### Identifying a crystal with a prescribed effective electron mass among crystals that contain gallium

To find a crystal among 15 crystals that contain gallium whose effective electron mass equals 0.043 mₑ within 0.010 mₑ, we calculated the effective electron mass candidate by candidate using r2SCAN in VASP.

Earlier calculations provide the minimum direct gap for each candidate, and these values are collected in the following table.

```
candidate      structure  minimum direct gap (eV)
Al2GaInSbAsP2         Cm                     0.34
AlGaInN3          P6_3mc                     1.32
Mg3Zn3Ga4N8           C2                     1.50
AlGaIn2Sb3As          Cm                     0.38
Sc2Ga3InN6         P-3m1                     2.19
GaInO3               R3m                     1.29
YGaO3               Pnma                     4.73
ScGa2InO6          P-3m1                     2.92
Y2ScGaN4            R-3m                     1.82
Al2GaIn5N8            Cm                     0.92
AlGaCu2Te4            Pc                     0.88
Zn2Al3GaO8            Cm                     2.93
Mg3AlGaO6            R3m                     3.81
Al4Ga2Sb5As           Cm                     0.83
Ga2Se3                Cc                     1.60
```

For crystals that contain gallium, a larger minimum direct gap has mostly been found alongside a larger effective electron mass in earlier results, which informed the order in which candidates were examined. For the first candidate, Sc2Ga3InN6, we obtain an effective electron mass of 0.391 mₑ. The value exceeds the target, and we therefore selected AlGaIn2Sb3As, whose minimum direct gap of 0.38 eV is smaller. Its calculation gives 0.036 mₑ. This candidate is accordingly the crystal in question, which brought the search to an end.